# Ga2TeSe (R3m): determination of the pressure required for a specified lattice parameter c

We require the pressure that brings the lattice parameter c of Ga2TeSe (R3m) to 23.1231 Å (tolerance 0.0900 Å). Runs were made with VASP at the PBE+D3(BJ) level. Runs are limited to 0, 2, 4 and 8 GPa, and no intermediate settings are available.

Starting at 0 GPa, the value obtained is 24.2727 Å. Because pressure usually shortens the lattice parameters, a value that is too high points towards 2 GPa. That setting is run next and yields 23.5224 Å. On a linear estimate the target lies at roughly 3.1 GPa, so the next run was at 4 GPa. It gives 23.0710 Å. This meets the target of 23.1231 Å within tolerance. The search is complete after three runs.